# Finding a crystal with a target maximum atomic spin moment among crystals that contain silicon

We screen 11 crystals that contain silicon for a maximum atomic spin moment of 3.1 μB, allowing 0.2 μB, with sequential PBE+U calculations in VASP. The following table collects the volume per atom of each candidate as obtained in earlier calculations.

| candidate | structure | volume per atom (Å³) |
|---|---|---|
| SrMnSiO4 | P2_12_12_1 | 14.2 |
| EuZnSi2 | I4_1/amd | 19.8 |
| EuMn2SiC | Cmcm | 14.7 |
| K2FeSi2O6 | C222_1 | 15.6 |
| GdW4Si2 | Pnnm | 18.2 |
| BaGdSi4N7 | P6_3mc | 12.5 |
| Ca2NiSi2O7 | P-42_1m | 13.1 |
| NaCoSiO4 | Pnma | 11.3 |
| Eu3Pd5Si | Imma | 21.4 |
| Na2MnSiO5 | P4/nmm | 12.0 |
| MgCoSiO4 | Pnma | 10.7 |

Among crystals that contain silicon, earlier results indicate that the volume per atom and the maximum atomic spin moment mostly rise together, with a larger volume per atom pointing to a larger maximum atomic spin moment. This guides the search.

The search begins with BaGdSi4N7, which yields 6.8 μB.

The result lies above the target, which points to MgCoSiO4 with its smaller volume per atom of 10.7 Å³. It yields 2.8 μB.

From a straight line through the two most recent results, the target corresponds to a volume per atom of about 10.8 Å³. The closest remaining crystal is NaCoSiO4 (11.3 Å³), with a result of 3.1 μB.

This makes it the crystal sought, and the search stops here.